Among 13 films with (10-11) faces, I looked for one with an ionisation energy of 7.29 eV to within 0.20 eV. The calculations were done with PBE in GPAW, one candidate at a time. We already have the mean nearest-neighbour distance of each candidate from earlier calculations. I have listed them here:

| candidate | crystal structure | film | mean nearest-neighbour distance (Å) |
|---|---|---|---|
| Te(10-11) | P3_121 | 9.5 Å | 2.87 |
| GeO2(10-11) | P3_221 | 10.5 Å | 1.76 |
| Li3Bi(10-11) | P6_3/mmc | 11.2 Å | 2.73 |
| In2S3(10-11) | R-3c | 11.0 Å | 2.51 |
| BaCd2Sb2(10-11) | P-3m1 | 7.5 Å | 2.96 |
| B6P(10-11) | R-3m | 9.5 Å | 1.76 |
| Al2O3(10-11) | R-3c | 7.9 Å | 1.79 |
| Sc2O3(10-11) | R-3c | 8.9 Å | 2.00 |
| TiO2(10-11) | P3_121 | 3.9 Å | 1.88 |
| MgSiO3(10-11) | R-3 | 7.9 Å | 1.79 |
| In2O3(10-11) | R-3c | 9.2 Å | 2.08 |
| ZnSnO3(10-11) | R-3 | 8.9 Å | 2.00 |
| BaCd2As2(10-11) | P-3m1 | 7.1 Å | 2.81 |

What helps here is that, for films with (10-11) faces, earlier results show a larger mean nearest-neighbour distance mostly going with a lower ionisation energy. I picked candidates on that basis. Starting with In2O3(10-11), the result was 6.59 eV. Too low, so the search moved to a smaller mean nearest-neighbour distance. The next candidate, TiO2(10-11) with 1.88 Å, gave 7.43 eV. That matches the target of 7.29 eV within the tolerance, so this is the crystal I was looking for. It took two runs to find it.